**A target band gap among crystals of space group P4/nbm**

The search asks which of 9 crystals of space group P4/nbm has a band gap of 3.441 eV, within 0.100 eV. The band gap is calculated with PBEsol in VASP, one candidate at a time. The table below shows the formation energy of every candidate, as known from earlier calculations.

| candidate | formation energy (eV/atom) |
|---|---|
| ZrSiO4 | −3.15 |
| LaGa6 | −0.40 |
| SrCaRu2O6 | −1.90 |
| Na2SrV4O12 | −2.52 |
| HfSiO4 | −3.21 |
| LaLuAl2O6 | −3.42 |
| SrHf2PbO6 | −3.08 |
| MnNiCl4 | −0.61 |
| MnNiF4 | −1.82 |

Earlier results for crystals of space group P4/nbm show that those with a higher formation energy mostly have a smaller band gap, and this guided the choice of candidates. For MnNiF4, the first crystal tried, the result is 0.000 eV. The result is too low. A crystal with a lower formation energy is chosen next, namely HfSiO4, with −3.21 eV/atom, and the calculation gives 4.000 eV. A straight line through the last two results puts the target at a formation energy of about −3.02 eV/atom. Of the candidates left, SrHf2PbO6 comes closest, with −3.08 eV/atom, and gives 3.248 eV. That result is too low, so the next candidate is a crystal with a lower formation energy: ZrSiO4, whose formation energy is −3.15 eV/atom. It gives 3.446 eV. This crystal is therefore the one the search was looking for, found after four runs.